The goal is a transverse speed of sound of 2.62 km/s for CaTe (rock salt), within 0.03 km/s. The setting varied is the share of Te replaced by Se. Calculations use PET-MAD-S 1.6 in UPET. Runs are possible only at the following settings: 0, 25, 50, 75 and 100 %.

The starting setting is 50 %. The calculated value there is 2.75 km/s. Since the value is too high, the setting has to change. Which way to change it is unknown after one run. The run at 25 % gives 2.60 km/s. This meets the tolerance. The workflow ends the search.